At what share of Pt replaced by Ru does the transverse speed of sound of Pt (fcc) reach 1.4 km/s, within 0.1 km/s? Calculations with PET-OMAD-S in UPET 0.3.1 answer this. The choice of setting is limited to 0, 25, 50, 75 and 100 %.

A first calculation at 25 % gives 2.4 km/s. The value is too high, and one point gives no direction. A second run at 0 % gives 1.4 km/s. Close enough to the target of 1.4 km/s. The search ends after two runs.